Finding the biaxial strain in the (001) plane that gives MgZn5O6 (Cm) the wanted mean nearest-neighbour distance

Using vdW-DF-cx in SIESTA, we search for the biaxial strain in the (001) plane that gives MgZn5O6 (Cm) a mean nearest-neighbour distance of 1.993 Å, within 0.001 Å. Calculations were possible only at 0, +0.8, +1.6 and +2.4 %.

At +1.6 %, the first calculation gives 1.989 Å. The value so far is too low. Since stretching a crystal usually moves its atoms apart, the next setting should lie on the side that corrects this, so we try +2.4 %, which gives 1.994 Å. Since the result now agrees with the target within the tolerance, no further runs are needed. If we interpolate between the runs, a value of exactly 1.993 Å would lie near +2.240 %.